# The longitudinal speed of sound of crystals of two elements and the search for a specified value

The task is to identify which of 13 crystals of two elements has a longitudinal speed of sound of 4.03 km/s, within 0.10 km/s. The longitudinal speed of sound is calculated with revPBE in SIESTA, one candidate at a time.

The candidates are listed below together with their mean atomic mass, which is known beforehand.

```
candidate    structure  mean atomic mass (u)
TiRu         CsCl type                  74.5
MoSb         CsCl type                 108.9
SiGe       zinc blende                  50.4
GaAs       zinc blende                  72.3
CuPt3       Cu3Au type                 162.2
Pd3Pt       Cu3Au type                 128.6
HgO           wurtzite                 108.3
InPt3       Cu3Au type                 175.0
Ge3C             P-4m2                  57.5
TaNb              Cmmm                 136.9
SiGe3            P-4m2                  61.5
WO3             P6/mmm                  58.0
CdPd           WC type                 109.4
```

The choice of candidates is guided by earlier results for crystals of two elements, in which a higher mean atomic mass mostly accompanies a lower longitudinal speed of sound.

The first candidate is TaNb, with a calculated longitudinal speed of sound of 4.49 km/s.

The value is above the target. A higher mean atomic mass is therefore sought, and CuPt3 (162.2 u) is calculated next, giving 3.96 km/s.

This result matches the target within the tolerance, so the crystal is the one being looked for. The search required two runs.